We look for the biaxial strain in the (001) plane at which CoNiIrSi6 (I4mm) has an in-plane stress of 4.178 GPa. A difference of 0.400 GPa is allowed. The runs use PBE in GPAW 26.7.0. The available settings are -3, -1.5, +1.5 and +3 %. Runs at any other setting are not possible.

We begin with -3 % and obtain -4.729 GPa.
From physics we know that more stretching needs more tensile stress. The current value is too low, so we move to +1.5 %. The result is 2.126 GPa.
We draw a straight line through the last two results. It meets the target near +2.8 %. We run at +3 %, the closest setting, and get 4.118 GPa.
The value matches 4.178 GPa within the tolerance, and no further run is needed.